The search covers 12 crystals of three elements for a band gap of 1.3 eV, within 0.2 eV. Each candidate is run separately with PBEsol+D3(BJ) in VASP 6.6.1. Before these calculations, the crystal structures had been relaxed with r2SCAN.

The table gives the known mean atomic mass for every candidate.

```
candidate                  mean atomic mass (u)
CaCd2P2 (P-3m1)                              65
Al3InO6 (R-3)                                29
In4TeS3 (Pm)                                 85
NaMgF3 (Pnma)                                21
MgZn4O5 (C2/m)                               37
NaBiTe2 (I4_1/amd)                          122
Al4GaAs5 (Cm)                                55
SrGeO3 (cubic perovskite)                    42
MgHgO2 (Pmmn)                                64
Ag4Au4Sn (Imm2)                             149
AlInAs2 (I-42d)                              73
CsBrO3 (R3m)                                 52
```

Among crystals of three elements, those whose mean atomic mass is higher have mostly shown a smaller band gap in earlier results. The search uses this as a guide.

1. CsBrO3 comes first. Its band gap is 4.1 eV.
2. This is too high. The next candidate should have a higher mean atomic mass. In4TeS3, at 85 u, gives 1.0 eV.
3. Linear estimate: a mean atomic mass of about 82 u. Nearest remaining candidate AlInAs2 (73 u), result 0.7 eV.
4. The result for AlInAs2 moved away from the target, against the rule of thumb, so mean atomic mass is not all that counts. The search goes on. To go up, the next choice is MgHgO2, whose mean atomic mass of 64 u is lower. It gives 0.0 eV.
5. Moving away from the target, MgHgO2 shows that mean atomic mass is not the only factor. The search goes on. Since the result falls short of the target, the next candidate is chosen with a lower mean atomic mass. This is Al4GaAs5, with a mean atomic mass of 55 u, and its calculation yields 1.3 eV.

The result meets the target of 1.3 eV, which ends the search with this crystal.